**Looking for a target electron affinity among films that contain selenium**

Using HSE06 in the unnamed plane-wave code, we calculate the electron affinity of 11 films that contain selenium one by one until one comes within 0.060 eV of 4.368 eV. All geometries were relaxed with r2SCAN beforehand. Here is the band gap of each candidate, taken from earlier calculations.

| candidate | crystal structure | film | band gap (eV) |
|---|---|---|---|
| In2CuAsSe2(100) | I-4m2 | 8.4 Å | 0.80 |
| RuPSe(010) | P2_1/c | 11.8 Å | 0.44 |
| Zn5Te4Se(11-20) | R3m | 8.5 Å | 2.67 |
| In2AgAsSe2(100) | I-4m2 | 8.5 Å | 0.51 |
| SnPbSe2(11-20) | R-3m | 4.3 Å | 1.83 |
| Al2CuAsSe2(100) | I-4m2 | 7.9 Å | 0.81 |
| BiAsSe(110) | Pnma | 5.2 Å | 1.52 |
| CuGeAsSe(11-20) | R3m | 7.9 Å | 0.91 |
| IrSnSe(100) | P2_1/c | 11.8 Å | 0.51 |
| FeAsSe(001) | P2_1/c | 10.8 Å | 1.17 |
| BeAg2SnSe4(100) | I-4 | 5.9 Å | 0.38 |

Among films that contain selenium, a larger band gap has mostly gone together with a smaller electron affinity in earlier results, which helps guide the choice here. First up is In2AgAsSe2(100), with an electron affinity of 4.500 eV. The result is above the target, so we move to a larger band gap and try Al2CuAsSe2(100), at 0.81 eV. It gives 4.154 eV. The result is below the target, so we move to a smaller band gap and try In2CuAsSe2(100), at 0.80 eV. It gives 4.363 eV. The result falls inside the tolerance, so this crystal is the one we were after.